Crystals of three elements screened by mean nearest-neighbour distance

Which of 13 crystals of three elements has a mean nearest-neighbour distance of 2.163 Å, within 0.040 Å? We calculate the mean nearest-neighbour distance with PBE in SIESTA, one candidate at a time. We do not need to calculate the mean atomic mass. It is known for all candidates:

| candidate | structure | mean atomic mass (u) |
|---|---|---|
| ScAl3N4 | Pm | 23 |
| Ni3PtGe4 | Pm | 83 |
| Mg3Cd2O5 | I4/mmm | 38 |
| BNO2 | Pmm2 | 14 |
| Al2SbP | Pmm2 | 52 |
| KMoS2 | P-1 | 50 |
| InPt2Ir | P4/mmm | 174 |
| Ga4Bi3P | P-43m | 117 |
| Zn3Ga2Ag3 | P-6m2 | 82 |
| Cu2AgBi | F-43m | 111 |
| NaCrF3 | Cmcm | 26 |
| K2HBr | P4/mmm | 40 |
| K3Cd2Cl7 | I4/mmm | 49 |

Earlier results for crystals of three elements link the two properties: a higher mean atomic mass mostly comes with a larger mean nearest-neighbour distance. This holds for crystals of three elements, and we use it to guide the choice.

We start with ScAl3N4. The result is 1.923 Å. That is too low. So next we pick a crystal with a higher mean atomic mass: KMoS2, at 50 u. It gives 2.578 Å. Draw a straight line through the last two results. It reaches the target near a mean atomic mass of 33 u. The closest remaining candidate is Mg3Cd2O5 (38 u), and it gives 2.194 Å. The search is over after three runs: this crystal is the one we were looking for.